# The biaxial strain in the (0001) plane at which MoSiC2 (P3m1) reaches a target mean nearest-neighbour distance

The task is to set the biaxial strain in the (0001) plane so that the mean nearest-neighbour distance of MoSiC2 (P3m1) is 1.9564 Å, give or take 0.0010 Å. We use PBE calculations in CP2K 2026.2. Only the following settings are possible for the runs: 0, +0.8, +1.6 and +2.4 %.

The first result, at 0 %, is 1.9375 Å.

The value so far is too low. We know that stretching a crystal usually moves its atoms apart. So the next run used +0.8 %. It gave 1.9446 Å.

Fitting a straight line to the last two runs, we expect the target at about +2.13 %. We run at +2.4 %, as close as we can get. The result is 1.9591 Å.

The target falls between the runs at +0.8 % and +2.4 %. The next run is at +1.6 %, in between. It gives 1.9518 Å.

The settings +1.6 % and +2.4 % are neighbours. The target of 1.9564 Å lies between their results. Neither result is within the tolerance. The closest one is +2.4 %, with 1.9591 Å. A straight line between the two results reaches the target at about +2.10 %.